Matching a target density of states near the Fermi level within a set of crystals that contain tantalum

Our target is a density of states near the Fermi level of 1.860 states/eV per atom, within 0.060 states/eV per atom, among 15 crystals that contain tantalum. Candidates are calculated one at a time with PBEsol in VASP 6.6.1. The following table collects the mean nearest-neighbour distance for each candidate, as obtained in earlier calculations.

```
candidate                  mean nearest-neighbour distance (Å)
TaNbW (Amm2)                                            2.7737
Ta3Ru (Cmcm)                                            2.7634
TaVN2 (Pmm2)                                            2.1240
TaVSiC (R3m)                                            2.2066
BaTaO3 (cubic perovskite)                               2.2052
Ta2N3 (P-3m1)                                           1.8523
TiTa (WC type)                                          2.8853
TaRuN2 (P-6m2)                                          2.1660
TaN (P6_3/mmc)                                          2.2102
TaNb4N5 (P-6m2)                                         2.2140
Ta2AlC (R-3m)                                           2.3433
TiTa4VC4 (C2/m)                                         2.1379
TiTa3 (R-3m)                                            2.8203
ZrTa (CsCl type)                                        2.9415
TaW3 (Fm-3m)                                            2.7547
```

Earlier work on crystals that contain tantalum shows that their mean nearest-neighbour distance and density of states near the Fermi level mostly rise together: a larger mean nearest-neighbour distance tends to mean a higher density of states near the Fermi level. This informs our choice.

1. The search starts with TaRuN2, which gives 0.890 states/eV per atom.
2. The value lies below the target, so we move to TaNbW, whose larger mean nearest-neighbour distance of 2.7737 Å should help. It gives 0.938 states/eV per atom.
3. To bring the result up, we pick a crystal with a larger mean nearest-neighbour distance, namely ZrTa (2.9415 Å), and obtain 1.865 states/eV per atom.

The result falls within the tolerance, so this is the crystal the search was after.